The task was to find the strain along [100] under uniaxial stress at which the density of TaNbCN (Cm) reached 11.10 g/cm³, within 0.01 g/cm³. This was determined with optB88-vdW calculations in CP2K 2026.2. The available runs covered -2.4, -1.2, 0, +1.2 and +2.4 %, and nothing in between or beyond.

At 0 %, the initial run yielded 11.02 g/cm³. Because stretching a crystal usually lowers its density, and because the value so far was too low, the search continued with −1.2 %. This run gave 11.08 g/cm³. The result moved toward the target without reaching it. The search continued to −2.4 %, which gave 11.13 g/cm³. No setting met the tolerance. The target of 11.10 g/cm³ lay between the results for the neighbouring settings −2.4 % and −1.2 %, but neither result was close enough. The closest was −1.2 %, with 11.08 g/cm³. Linear interpolation between the two put the target at about −1.7 %.